The task here is to find the pressure at which the band gap of AlB3N4 (Pmm2) comes to 2.138 eV, within 0.020 eV. We answer it by calculation with PBE+D3(BJ) in ABINIT 10.8.3. Only a discrete set of settings can be examined here, namely 0, 1.5, 3 and 4.5 GPa.

We begin at 3 GPa and obtain 2.226 eV. Too high, then. To learn which way the value moves, a second run is made at 4.5 GPa, yielding 2.138 eV. With this result inside the tolerance, the search is complete. It took two runs.